Which of 12 crystals of space group P-4m2 has a mean nearest-neighbour distance of 2.7603 Å, within 0.0300 Å? To answer this, the mean nearest-neighbour distance is computed with MACE-MPA-0, using MACE, for one candidate at a time.

The table lists each candidate together with its mean atomic mass, which is already known.

| candidate | mean atomic mass (u) |
|---|---|
| Al2CO | 20 |
| CdFeTe2 | 106 |
| RbScCdN2 | 54 |
| Zr3Ti3In2C2 | 67 |
| Cd2SeO | 80 |
| Al3Ga3As4P2 | 54 |
| Mn2NCl | 40 |
| Zr3SiO8 | 36 |
| CsTiCuN2 | 54 |
| Cu2SO | 44 |
| Ba3Sr2Bi3 | 152 |
| ZnCdTe2 | 108 |

In earlier results for crystals of space group P-4m2, those with a higher mean atomic mass mostly had a larger mean nearest-neighbour distance. The search relies on this trend when choosing candidates. The first candidate is Cd2SeO, whose mean nearest-neighbour distance comes out as 2.4102 Å. The value falls short of the target. The next choice is ZnCdTe2, which has a higher mean atomic mass of 108 u, and the calculation gives 2.7475 Å. Since this result is within the tolerance of the target value, the search among the candidates is complete.